# Value of the pressure for a chosen elastic constant C11 in C (diamond)

The task is to find the pressure at which C (diamond) has an elastic constant C11 of 1113 GPa, within 3 GPa, using PBE in Quantum ESPRESSO. Calculations are available only at the following settings: 0, 4, 8 and 12 GPa.

The search begins at 0 GPa, with a result of 1052 GPa. Since the first run sat at the edge of the available settings and fell short, the next run uses 4 GPa from the remaining side. The result is 1073 GPa.

Drawing a straight line through the last two results puts the target near 11.6 GPa. At 12 GPa, the nearest setting, the value is 1113 GPa. This is within the tolerance, which ends the search after three runs.

All runs, in the order performed, are collected in the table below.

| pressure (GPa) | C11 (GPa) |
|---|---|
| 0 | 1052 |
| 4 | 1073 |
| 12 | 1113 |